Finding the pressure at which ZrMoN2 (R-3m) reaches the wanted Fermi velocity

The task was to find, by calculation with r2SCAN in VASP, the pressure at which ZrMoN2 (R-3m) has a Fermi velocity of 5.274 ×10⁵ m/s within 0.020 ×10⁵ m/s. I should say that runs are possible at 0, 5, 10 and 20 GPa and at nothing in between.

Starting at 10 GPa, the result was 5.106 ×10⁵ m/s. This is below the target, but a single run doesn't show which way to move. A second run at 20 GPa gave 5.277 ×10⁵ m/s. That meets the target within the tolerance, so there was no need to go further. In all, the search used two runs.